The biaxial strain in the (100) plane is sought at which Ti2CN (Pmm2) has a mean nearest-neighbour distance of 2.1660 Å, to within 0.0020 Å. The mean nearest-neighbour distance is calculated with PBE using GPAW 26.7.0. Runs can be performed at -1.2, 0, +1.2 and +2.4 %, and at no other setting.

At +1.2 %, the first run yields 2.1925 Å.

It is known that stretching a crystal usually moves its atoms apart. As the value was too high, the search moved to 0 %, and the result was 2.1799 Å.

A straight line through the last two runs reaches the target at about -1.3 %. The nearest available setting is -1.2 %, which gives 2.1662 Å.

This lies within the tolerance of the target value, and the search ends here.